### Finding the share of Mg replaced by Ga for a target lattice parameter a in MgO (rock salt)

This search concerns MgO (rock salt) and its lattice parameter a. The target is 4.2259 Å, with a tolerance of 0.0030 Å. The setting to vary is the share of Mg replaced by Ga, and the runs use r2SCAN in VASP 6.6.1. The only settings that can be computed are 0, 3.7, 6.25 and 12.5 %.

A first calculation at 3.7 % yields 4.2121 Å.

The value so far is too low. The direction of change is not yet known. A run at 6.25 % is made to find it. It gives 4.2248 Å. This is within the tolerance of the target. The search stops here.